Finding the biaxial strain in the (001) plane that gives TaSF2 (P4/mmm) the wanted mean nearest-neighbour distance

This page tracks a search: what biaxial strain in the (001) plane brings the mean nearest-neighbour distance of TaSF2 (P4/mmm) to 2.122 Å, to within 0.003 Å? The calculations use PBEsol in SIESTA 5.4.2. We pick the answer from -1, 0, +1 and +2 %, because those are the only settings we can run.

Starting at 0 %, we obtain 2.101 Å. With the value too low, we turn to +2 %, because stretching a crystal usually moves its atoms apart. This run gives 2.130 Å. A straight line through the last two runs reaches the target at about +1.4 %. The nearest available setting is +1 %, which gives 2.115 Å. Between +1 % and +2 % there is no further setting to try, and neither result falls within the tolerance of the target. The best we have is +1 %, which gives 2.115 Å. Interpolating linearly, 2.122 Å would lie at about +1.5 %.